The target is a density of states near the Fermi level of 0.322 states/eV per atom for Ni6Ge2P (P-62m), within 0.010 states/eV per atom. The setting to vary is thickness of a film with (10-10) faces. Each run uses PBEsol in VASP. The settings at which a calculation may be performed are restricted to 5.3, 10.6, 15.9 and 21.2 Å.

Start at 10.6 Å. The result is 0.443 states/eV per atom. The value is too high. With one run, the direction is open. A second run at 15.9 Å yields 0.361 states/eV per atom.

The last step went the right way but not far enough. So the next run is further on, at 21.2 Å. It gives 0.327 states/eV per atom. The search ends at 21.2 Å. The value there is 0.327 states/eV per atom, which meets the target.

All runs are collected in the table below. The order is the order of calculation.

| thickness (Å) | DOS within 0.2 eV of the Fermi level (states/eV per atom) |
|---|---|
| 10.6 | 0.443 |
| 15.9 | 0.361 |
| 21.2 | 0.327 |